# A set net spin moment per atom sought among crystals of space group Pm

Task: find which of 11 crystals of space group Pm had a net spin moment per atom of 2.2 μB, within 0.1 μB. The net spin moment per atom was calculated with r2SCAN in VASP, one candidate at a time. Before these runs, the structures had been relaxed using PBEsol.

Earlier calculations had given the density of states near the Fermi level for every candidate. These values are listed below.

```
candidate,DOS within 0.2 eV of the Fermi level (states/eV per atom)
MnCo2Pd5,0.656
MnCrB7C,0.258
MnFe3B4,0.541
Mg2CdCuO4,0.246
Fe3Co4Pd,0.697
MnFe5Co2NiPt,0.564
MnAl5Co2NiPt,0.415
CoRu3Si3Ge,0.507
CoPd4PtSi3,0.178
Mn3CoB4,0.319
MnFe4Co3,0.396
```

For crystals of space group Pm, earlier results showed density of states near the Fermi level and net spin moment per atom rising together: where the density of states near the Fermi level was higher, the net spin moment per atom was mostly larger as well. The candidates were chosen accordingly.

The first crystal calculated was CoPd4PtSi3, with a result of 0.2 μB.

Result too low. Moved to a higher density of states near the Fermi level with MnFe5Co2NiPt (0.564 states/eV per atom): 2.2 μB.

Its result lay within the tolerance, so this was the crystal looked for. The search ended after two runs.